## Finding the biaxial strain in the (001) plane that gives Ti2N (rutile) a target strain normal to the plane

To find the biaxial strain in the (001) plane that brings the strain normal to the plane of Ti2N (rutile) to 0.168 % (within 0.060 %), I ran a series of PET-OMat-S calculations with UPET. The choice is limited to -1, -0.5, +0.5 and +1 %, so any answer has to be one of those.

The run at +0.5 % is the starting point, and it yields −0.254 %.
At this point the result is too low. The physics helps here: a crystal that is stretched in a plane usually gets thinner across it. So −0.5 % is the sensible next step, and it returns 0.204 %.
That meets the target within the tolerance, and the search ends here.
Between the runs, 0.168 % itself would be hit at around −0.421 %.